For InCu3Ag2Sn2 (Pm), the density is to be brought to 9.17 g/cm³, within 0.02 g/cm³, by varying the pressure. Calculations with r2SCAN in VASP supply the values. No setting other than 0, 1.5, 3 and 4.5 GPa is available for a run.

The first run, at 0 GPa, gives 8.75 g/cm³. The value so far is too low. Since pressure raises the density, the next setting is 1.5 GPa. It gives 8.91 g/cm³. A linear estimate from the last two results puts the target near 3.9 GPa. The closest setting available, 4.5 GPa, gives 9.17 g/cm³. This meets the tolerance. The search is complete.